This section follows a search for the biaxial strain in its plane that brings the film height of SnS2 (single layer) to 2.983 Å, with a tolerance of 0.006 Å, based on r2SCAN runs in VASP. Runs are available at -2.4, -1.2, 0, +1.2 and +2.4 % and at no other settings, which means the setting in question can only be one of these.

The first run, at +1.2 %, gives 2.895 Å. Being too low, this value calls for a second run to settle the direction, made at -1.2 % and giving 2.955 Å. Drawing a straight line through the two most recent points puts the target at roughly -2.3 %, and the run at -2.4 %, the nearest available setting, yields 2.985 Å. This satisfies the tolerance, and the search is complete.